The share of Ge replaced by P that gives SiGe (P-6m2) a chosen lattice parameter c

At what share of Ge replaced by P does SiGe (P-6m2) have a lattice parameter c of 6.4449 Å, within 0.0001 Å? r2SCAN runs in VASP are used to find out. The available settings are 0, 4.17, 6.25 and 12.5 %, and nothing in between can be run.

Starting at 4.17 % yields 6.4451 Å. That is too high. One run cannot show which way to go, so a second one follows at 6.25 %. It gives 6.4449 Å. That meets the target: 6.25 %, with 6.4449 Å, after two runs.